**Share of N replaced by Cl as a means of setting the lattice parameter b of Zr3HfN4 (Imm2)**

At which share of N replaced by Cl does the lattice parameter b of Zr3HfN4 (Imm2) attain 11.018 Å, within a tolerance of 0.040 Å? This question is addressed by PET-OMat-S calculations in UPET 0.3.1. Runs could be performed exclusively at 0, 6.25, 12.5 and 25 %, and no intermediate settings were considered.

We begin at 25 %, which gives 11.754 Å. A result that is too high at the outermost setting leaves only one direction open. The subsequent run therefore used 12.5 %, for which the value was 11.348 Å. A linear estimate from the last two runs gives about 2.3 %. The nearest setting that can be used is 0 %, yielding 10.992 Å. This falls within the tolerance, and the search is accordingly concluded.

A summary of all runs, arranged in the order in which they were made, is provided below.

| share replaced (%) | b (Å) |
|---|---|
| 25 | 11.754 |
| 12.5 | 11.348 |
| 0 | 10.992 |